I searched for the share of Ga replaced by In that gave AlGa4Sb5 (Cm) a mean nearest-neighbour distance of 2.6934 Å within 0.0060 Å, calculating each setting with PBE in VASP. Only the settings 0, 37.5, 62.5, 75 and 100 % were available for runs, so I could not check anything in between.

The first run, at 62.5 %, gave 2.7487 Å. This was too high. With only one result I could not tell which way to move, so the second run was at 0 %, giving 2.6899 Å. The result was within the tolerance, which ended the search after two runs.